Strain along [110] under uniaxial stress needed for a chosen band gap in SiO2 (rutile)

Target: a band gap of 5.49 eV for SiO2 (rutile), within 0.02 eV. I vary the strain along [110] under uniaxial stress and calculate with RPBE, using ABINIT. Before computing the values, I relaxed the structures with PBEsol. I can only run the calculation at -2, -1, 0, +1 and +2 %.

The first run, at 0 %, gives 5.40 eV.

The value is too low, and one run gives no direction. Second run at +2 %: 5.22 eV.

A straight line through the last two runs reaches the target at about -1.0 %. The nearest setting available is -1 %, which gives 5.49 eV.

That meets the target of 5.49 eV, and I end the search.